The uniaxial stress of Zn3P2O8 (C2/c) was to be brought to 0.6 GPa, within 0.1 GPa, by choice of the strain along [001] under uniaxial stress. The runs used MACE-MPA-0 in MACE. Only the settings -2.4, -1.2, +1.2 and +2.4 % were available for the runs.

The search began at −2.4 %, which gave −0.7 GPa. So far the value had been too low. It is known that more stretching needs more tensile stress. On that basis +1.2 % was chosen next, and it gave 0.4 GPa. From the last two runs, a linear estimate pointed to about +1.9 %. At +2.4 %, the nearest setting available, the result was 0.9 GPa. The search ended without a match. The settings +1.2 % and +2.4 % are neighbours, and their results bracketed 0.6 GPa, yet both fell outside the tolerance. The nearest was +1.2 %, at 0.4 GPa. Linear interpolation between them placed the target at about +1.7 %.